### Pressure as a control on the lattice parameter a of Si5Ge2Sn (P3m1)

For Si5Ge2Sn (P3m1), we search for the pressure that yields a lattice parameter a of 3.997 Å within 0.005 Å, running GFN1-xTB calculations in tblite 0.8.0. Only the settings 0, 2, 4 and 6 GPa enter the calculations, so the answer must come from among them.

The search starts at 6 GPa, where the result is 3.942 Å.

The value so far is too low. Since pressure usually shortens the lattice parameters, the search moves to 4 GPa, which gives 3.969 Å.

A linear estimate places the target at about 1.9 GPa. Taking the nearest available setting, 2 GPa, we obtain 4.000 Å.

This is within the tolerance of the target value, so the search ends.